# Tuning the band gap of PtS (P4_2/mmc) through the isotropic strain

It is to be determined at which isotropic strain a band gap of 0.61 eV ± 0.01 eV is obtained for PtS (P4_2/mmc). PBEsol calculations are run in the unnamed plane-wave code for this. Runs may be carried out at -3, -1.8, -1.2, -0.6 and 0 %, and at no other settings.

At 0 %, a value of 0.52 eV is found in the first run.

Too low a value was returned by the first run, made at an extreme setting. This left settings on a single side, of which -1.2 % was taken next. It gave 0.65 eV.

About -0.83 % is obtained as a linear estimate from the last two runs. -0.6 % is the nearest setting available, and 0.61 eV is found there.

The result lies close enough to the target, and no further runs are needed. In total, three runs were made.